The lattice parameter c of ZrTi3O8 (Cm) depends on the share of O replaced by S, and the task is to find the setting at which it equals 8.03 Å within 0.10 Å. All calculations use SevenNet-0+D3(BJ) in SevenNet 0.13.0. Only the settings 0, 12.5, 87.5 and 100 % are available for the runs.

Starting at 0 %, the calculation returns 7.71 Å.

The search began at one of the two extreme settings, and the value obtained there was too low. This leaves only the settings on a single side as options, and 87.5 % was run next. It gave 9.69 Å.

The last two runs define a straight line that crosses the target at about 14 %. Of the available settings, 12.5 % is closest, and it yields 8.08 Å.

This is within the tolerance, and the search ends here after three runs.

The following table gathers the runs described above and gives them in the order in which they were done.

\begin{tabular}{lr}
\hline
share replaced (\%) & c (Å) \\
\hline
0 & 7.71 \\
87.5 & 9.69 \\
12.5 & 8.08 \\
\hline
\end{tabular}